### Searching crystals that contain tungsten for a chosen density of states near the Fermi level

Candidate by candidate, PBEsol calculations in Quantum ESPRESSO test 11 crystals that contain tungsten for a density of states near the Fermi level within 0.020 states/eV per atom of 0.784 states/eV per atom. Earlier calculations already give the volume per atom of each candidate, listed below.

```
candidate     structure  volume per atom (Å³)
NbWSe4             Cmmm                 21.71
Nb2W2C3          I4/mmm                 11.76
Ti3Cu5IrW          Amm2                 13.42
ZrWN2             P-3m1                 10.86
Nb3W2Mo2           Fmm2                 16.26
WSi2           fluorite                 16.55
CoWSi      half-Heusler                 13.86
Hf3WC4            Pm-3m                 11.61
TiWSi              P3m1                 15.59
VW2CN2             P3m1                  9.65
ZnWO3              R-3c                 10.50
```

Among crystals that contain tungsten, a larger volume per atom mostly goes with a higher density of states near the Fermi level, according to earlier results. The search uses this to pick its next candidate.

The first candidate is Nb2W2C3, and its density of states near the Fermi level comes out at 0.504 states/eV per atom. That is too low, so we pick a crystal with a larger volume per atom: TiWSi, with 15.59 Å³. It gives 0.579 states/eV per atom. To raise the value, we try WSi2, with a volume per atom of 16.55 Å³, which is larger. It returns 0.784 states/eV per atom. That matches the target of 0.784 states/eV per atom, and the search ends after three runs.